Which of 9 crystals of space group Pm has a band gap of 1.68 eV, within 0.08 eV? Candidates are calculated one at a time with HSE06@PBE in GPAW 26.7.0. All crystal structures had previously been relaxed using PBE. The mean atomic mass of each candidate is already known and is listed below.

```
candidate   mean atomic mass (u)
AlGa3In2P6                    54
Ge2SiN4                       33
AlGa3B2P6                     37
GaInB2N4                      33
ZrMoO5                        38
ZrSn2N4                       55
Ga3AlN4                       37
Cd3HgTe4                     131
MgZnCd2O4                     47
```

The choice of candidates is guided by earlier results for crystals of space group Pm. In these, the band gap is mostly smaller when the mean atomic mass is higher. Starting with ZrMoO5, the result is 2.42 eV. The value lies above the target. The next choice is ZrSn2N4, with a higher mean atomic mass of 55 u. It gives 1.71 eV. This crystal meets the target within the tolerance. The search is complete.